## On the lattice parameter a of crystals with the Heusler structure and the choice of a crystal with a set value

Among 15 crystals with the Heusler structure, a crystal with a lattice parameter a of 6.07 Å, within 0.05 Å, was sought by calculating the lattice parameter a of one candidate after another with PET-OMat-S in UPET 0.3.1.

For all candidates, the mean atomic mass is known beforehand, as shown below.

```
candidate	mean atomic mass (u)
MnRh2Ge	83.35
Li2TiAl	22.18
Mn2MoSi	58.48
FeCo2Si	50.45
ZnNi2Pb	97.49
NiAg2Ru	93.88
AlOs2W	147.82
Zr2HfZn	106.58
InAuPd2	131.16
LiErHg2	143.84
NbAlRu2	80.51
CoNi2Sn	73.76
Zr2HfIn	118.94
Al2CoAg	55.19
NaSrHg2	127.95
```

Earlier results for crystals with the Heusler structure show that those with a higher mean atomic mass mostly have a larger lattice parameter a, and this trend guided the choice.

1. A calculation for Zr2HfZn, the first candidate, yields 6.89 Å.
2. Too high a value calls for a lower mean atomic mass, so Al2CoAg, with 55.19 u, follows and gives 6.07 Å.

Its result meets the target of 6.07 Å within the tolerance, which identifies it as the crystal sought.